In this example we ask at which pressure the minimum direct gap of KCl (rock salt) reaches 8.12 eV, within 0.04 eV. We answer the question with calculations using G0W0@PBE in ABINIT. It should be mentioned that the crystal structures were taken from an earlier relaxation with r2SCAN. The calculations can be carried out only at the following settings: 0, 2, 4 and 8 GPa.

We begin at 4 GPa and obtain 8.56 eV. We are above the target, and from one result we cannot yet tell the direction. We therefore calculate at 0 GPa as well, with the result 8.11 eV. With this result the target is met within the tolerance. In total the search required two runs.